The question was which of 16 crystals of space group C2/m had a shear modulus of 49.36 GPa, within 6.00 GPa. It was answered by PET-OMAD-S calculations in UPET, one candidate after another.

The mean nearest-neighbour distance of each candidate was known from earlier calculations and is listed below.

| candidate | mean nearest-neighbour distance (Å) |
|---|---|
| HfMoN2 | 2.1818 |
| Sc5Al2N7 | 2.1403 |
| Zr5CN4 | 2.2707 |
| K4Ag2AsP | 2.9026 |
| Y2Sc2AlN5 | 2.1816 |
| Ba3SrLi4P4 | 2.7893 |
| ZrBe | 2.4844 |
| YSc4N5 | 2.2167 |
| Cd3SnTe2Se2 | 2.8366 |
| MgAu2SnSe4 | 2.6293 |
| Ga2InCu3O6 | 1.8901 |
| Hf6C5 | 2.2256 |
| Hf3Ti2WN6 | 2.1627 |
| AlGa2Cu3O6 | 1.8749 |
| GeSn2Te2Se2 | 2.8088 |
| Al2InCu3O6 | 1.8826 |

The choice of the next candidate was guided by earlier results for crystals of space group C2/m: in these, a larger mean nearest-neighbour distance was mostly found together with a lower shear modulus.

The search started from YSc4N5, which gave 148.55 GPa.

Since the value was too high, Cd3SnTe2Se2 was calculated next, as its mean nearest-neighbour distance of 2.8366 Å was larger. The result was 23.86 GPa.

From the last two results, a straight line pointed to a mean nearest-neighbour distance of about 2.7098 Å. The remaining crystal closest to this was Ba3SrLi4P4, with 2.7893 Å. Its result was 29.63 GPa.

This was too low, so a crystal with a smaller mean nearest-neighbour distance came next: MgAu2SnSe4, with a mean nearest-neighbour distance of 2.6293 Å. It gave 15.03 GPa.

MgAu2SnSe4 did not follow the rule of thumb, and its result lay further from the target. The mean nearest-neighbour distance was thus not all that counted, and the search went on. Being too low, this pointed to a crystal with a smaller mean nearest-neighbour distance. The choice was ZrBe, with 2.4844 Å, and it gave 47.99 GPa.

This crystal satisfied the target within the tolerance, and no further candidates were checked.